# Which share of Ta replaced by Nb gives TaSe2 (single layer) the wanted work function

At which share of Ta replaced by Nb does the work function of TaSe2 (single layer) reach 5.705 eV, within 0.003 eV? We answer this with rSCAN calculations in GPAW 26.7.0. The crystal structures come from a prior relaxation with PBEsol. Only the settings 0, 25, 75 and 100 % are available for runs.

The search begins at 75 %, with a result of 5.696 eV. This is too low, and one run does not show which way to move, so the second run goes to 0 %. It gives 5.548 eV.

The result moves away from the target, so we reverse the direction and run at 100 %, obtaining 5.703 eV. With the result inside the tolerance around the target of 5.705 eV, the search finishes after three runs.